Among 16 crystals of three elements, we look for a mean nearest-neighbour distance of 2.05 Å, within 0.03 Å, by computing one candidate at a time with r2SCAN in the unnamed code. We list the known mean atomic mass of the candidates below.

```
candidate                  mean atomic mass (u)
TaWGe (P4/nmm)                              146
HfMoC (P3m1)                                 95
ScPdSb (half-Heusler)                        91
NbAlC2 (P-6m2)                               36
Sr2FeO3 (Immm)                               47
NiWO4 (P2/c)                                 51
Ti3Cr2N5 (C2/m)                              32
Sr3MgSi8 (R32)                               43
SrSnSe3 (P6_3mc)                             89
SrHgCl3 (R3c)                                79
CuAuSn (I4/mmm)                             126
LuOs3B2 (P6/mmm)                            128
MoPb2O5 (C2/m)                               74
Si5SnC2 (Cm)                                 35
SnPbO3 (cubic perovskite)                    75
HfCdN2 (P3m1)                                80
```

Among crystals of three elements, earlier results indicate that the mean atomic mass and the mean nearest-neighbour distance mostly rise together, with a higher mean atomic mass pointing to a larger mean nearest-neighbour distance. This guides the search.

The search begins with ScPdSb, which yields 2.75 Å. This is too high, so we turn to a crystal with a lower mean atomic mass: Si5SnC2, with a mean atomic mass of 35 u, gives 2.04 Å. The crystal thus meets the target of 2.05 Å, and no further candidate is needed.